The target is a formation energy of -0.9126 eV/atom within 0.1000 eV/atom. Candidates are 15 crystals of space group Cmmm, calculated successively with r2SCAN in VASP 6.6.1. Earlier calculations give the volume per atom of each candidate:

<table>
<tr><th>candidate</th><th>volume per atom (Å³)</th></tr>
<tr><td>Hf3VO8</td><td>11.75</td></tr>
<tr><td>HfTiTe4</td><td>30.58</td></tr>
<tr><td>BiVO4</td><td>12.78</td></tr>
<tr><td>ScSbO4</td><td>11.91</td></tr>
<tr><td>ZrTiW12</td><td>16.31</td></tr>
<tr><td>IrWO4</td><td>11.14</td></tr>
<tr><td>HfWSi4</td><td>14.59</td></tr>
<tr><td>ZrNb5N6</td><td>10.97</td></tr>
<tr><td>TaAg</td><td>17.52</td></tr>
<tr><td>GaMo3</td><td>15.51</td></tr>
<tr><td>Al6CuPt3Rh2</td><td>13.77</td></tr>
<tr><td>Al4NiPt2Ir</td><td>13.50</td></tr>
<tr><td>Fe6Co5Ni</td><td>11.40</td></tr>
<tr><td>Al4CuPt</td><td>16.72</td></tr>
<tr><td>Hf3NbO8</td><td>10.55</td></tr>
</table>

Earlier results show that crystals of space group Cmmm with a larger volume per atom mostly have a higher formation energy. The selection follows this trend. We start with BiVO4, whose formation energy comes out as -1.8029 eV/atom. The value is too low. ZrTiW12, with a larger volume per atom (16.31 Å³), gives 0.0278 eV/atom. Linear estimation suggests a volume per atom of about 14.50 Å³. Among those left, HfWSi4 (14.59 Å³) is closest, with a result of -0.2521 eV/atom. To lower the result, the next candidate has a smaller volume per atom: Al4NiPt2Ir at 13.50 Å³, yielding -0.9275 eV/atom. With this result, the crystal matching -0.9126 eV/atom is found.